Finding the biaxial strain in the (001) plane that gives Al2CuAg (P2/m) a chosen volume per atom

Which biaxial strain in the (001) plane gives Al2CuAg (P2/m) a volume per atom of 15.56 Å³, within 0.02 Å³? To find out, we calculate the volume per atom with PBE in VASP 6.6.1 at several settings. We can carry out runs at -2.4, -1.2, 0, +1.2 and +2.4 % and at no other settings.

The first run, at -2.4 %, gives 15.26 Å³.

So far the value is too low. Physics gives a clear hint here: stretching a crystal usually gives it more volume. Following that hint, we move to 0 % and obtain 15.40 Å³.

A straight line through the last two runs reaches the target at about +2.7 %. The nearest setting available is +2.4 %, which gives 15.73 Å³.

By a straight-line estimate from the two latest runs, we need about +1.2 %. The closest setting is +1.2 %, which gives 15.56 Å³.

The search is finished, since this value is close enough to 15.56 Å³. It took four runs.

To keep track of the procedure, the table below shows every run in turn, from the first to the last.

| strain (%) | volume per atom (Å³) |
|---|---|
| -2.4 | 15.26 |
| 0 | 15.40 |
| 2.4 | 15.73 |
| 1.2 | 15.56 |